A search among crystals that contain silicon for a prescribed effective hole mass

The question addressed here is which of 9 crystals that contain silicon has an effective hole mass of 0.26 mₑ, within 0.03 mₑ. The effective hole mass is calculated with r2SCAN in the unnamed code, one candidate at a time. For each candidate, the minimum direct gap has been obtained in earlier calculations. These values are as follows.

```
candidate,structure,minimum direct gap (eV)
BeAl2SiP4,I-42m,1.6
Ca3SiTe,P-6m2,0.7
ZnSiO3,Imm2,3.3
Cd2Si2AsP3,C2,1.5
Si4GeC5,I-4m2,1.9
Si4PbC5,P3m1,1.2
ZrSi7C8,Pm,2.2
Si7PbC8,Pm,1.3
CaSiAs2,I-42d,1.8
```

The choice is guided by earlier results for crystals that contain silicon, in which those with a larger minimum direct gap mostly also have a larger effective hole mass.

1. The first candidate is Si4GeC5, whose effective hole mass comes out as 0.45 mₑ.
2. Since the value is too high, a candidate with a smaller minimum direct gap follows, namely Cd2Si2AsP3 with 1.5 eV. The calculation gives 0.26 mₑ.

This identifies the crystal sought, after two runs.